At what biaxial strain in the (001) plane does the volume per atom of ZnPt (P4/mmm) come to 14.439 Å³, within 0.020 Å³? Calculations with PET-OMat-S in UPET 0.3.1 answer this. Results are available solely for -2, -1, 0, +1 and +2 %.

Initially, at 0 %, the value is 14.619 Å³. The value so far is too high. Since stretching a crystal usually gives it more volume, the next run uses -2 %, which gives 14.438 Å³. The result matches the target of 14.439 Å³ within the tolerance, so the search ends after two runs.